The question here is at which share of Zn replaced by Cd the lattice parameter c of MgZn5O6 (C2) reaches 7.0201 Å, within 0.0400 Å, and calculations with SevenNet-0+D3(BJ) in SevenNet 0.13.0 are used to answer it. Runs are possible at no settings other than 0, 20, 60, 80 and 100 %, so the question can be answered only to within the spacing of this set.

The first run, at 100 %, gives 7.1029 Å. The search began at an end of the available settings, where the result proved too high. With every remaining option on the opposite side, the natural next step was 60 %, and it produced 6.8800 Å.

A linear estimate from the last two results places the target at about 85 %, so the next run is made at 80 %, the closest setting available, and gives 6.9097 Å. Although the results for 80 % and 100 %, which are neighbours among the available settings, bracket 7.0201 Å, neither falls within the tolerance, and the search closes without success. The closer result belongs to 100 %, at 7.1029 Å, and a linear interpolation places the target at roughly 91 %.